Here we have 11 films that contain silicon, and we want the one whose work function is 4.66 eV, within 0.05 eV. We'll compute work function candidate by candidate with LDA in VASP 6.6.1. From earlier calculations we already know the mean nearest-neighbour distance for every candidate. The table lists them.

<table>
<tr><th>candidate</th><th>crystal structure</th><th>film</th><th>mean nearest-neighbour distance (Å)</th></tr>
<tr><td>FeCoRuSi(110)</td><td>F-43m</td><td>6.0 Å</td><td>2.3979</td></tr>
<tr><td>CoNiSi2(010)</td><td>Pmn2_1</td><td>10.3 Å</td><td>2.2411</td></tr>
<tr><td>TiSi2(001)</td><td>–</td><td>8 Å, Ti at the surface</td><td>2.4948</td></tr>
<tr><td>CoSi2(111)</td><td>fluorite</td><td>18.3 Å</td><td>2.2798</td></tr>
<tr><td>Mg2PtSi(10-10)</td><td>P6_3/mmc</td><td>11.0 Å</td><td>2.5415</td></tr>
<tr><td>TiVCo2Si2(010)</td><td>P2_1/m</td><td>7.2 Å</td><td>2.2796</td></tr>
<tr><td>NiSi(001)</td><td>Pnma</td><td>8.2 Å</td><td>2.2377</td></tr>
<tr><td>Hf2Si(101)</td><td>–</td><td>10 Å, Si at the surface</td><td>2.6713</td></tr>
<tr><td>PdPtSi2(010)</td><td>Pmn2_1</td><td>5.5 Å</td><td>2.3797</td></tr>
<tr><td>MnSiSb2(11-20)</td><td>P3m1</td><td>5.9 Å</td><td>2.4020</td></tr>
<tr><td>TiSi(001)</td><td>Pnma</td><td>4.9 Å</td><td>2.4427</td></tr>
</table>

Here's a helpful pattern: among films that contain silicon, the mean nearest-neighbour distance and the work function tend to move in opposite directions. A larger mean nearest-neighbour distance mostly means a smaller work function.

Our first calculation is for Hf2Si(101), and it gives 3.74 eV. Too low. Next is TiSi(001), whose mean nearest-neighbour distance is smaller at 2.4427 Å, and it gives 4.57 eV. From a straight line through the last two results, the target sits at about 2.4179 Å in mean nearest-neighbour distance. Nearest of the remaining candidates is MnSiSb2(11-20) (2.4020 Å), which gives 4.69 eV. That matches the target of 4.66 eV within the tolerance, so this crystal is the one we wanted.